### Locating the biaxial strain in the (0001) plane at which ZnS (wurtzite) attains a target band gap

This study identifies, by calculation, the biaxial strain in the (0001) plane required for the band gap of ZnS (wurtzite) to equal 3.063 eV within 0.009 eV. All runs use HSE06@PBE as implemented in GPAW 26.7.0. The crystal structures had previously been relaxed with PBE. The settings considered here are limited to -2, -1, 0, +1 and +2 %.

The search begins at 0 %, where the value is 3.214 eV. This exceeds the target, and a single run does not indicate the direction of change, so a second run is performed at +2 %, giving 3.061 eV.

This value meets the target within the tolerance, and no further calculations are required. Interpolation indicates that exactly 3.063 eV corresponds to roughly +1.97 %.